At which strain along [001] under uniaxial stress does Au2Pd10SeS (I4/mmm) have a volume per atom of 15.97 Å³? A deviation of up to 0.01 Å³ is accepted. The search uses r2SCAN calculations run in VASP 6.6.1. No runs can be made at settings other than -1, 0, +1 and +2 %.

Run 1: -1 %. Result: 15.93 Å³.

The last result was too low. It follows from physics that stretching a crystal usually gives it more volume. The search accordingly proceeds to 0 %. The run gives 15.97 Å³. The condition is fulfilled. No further runs are needed.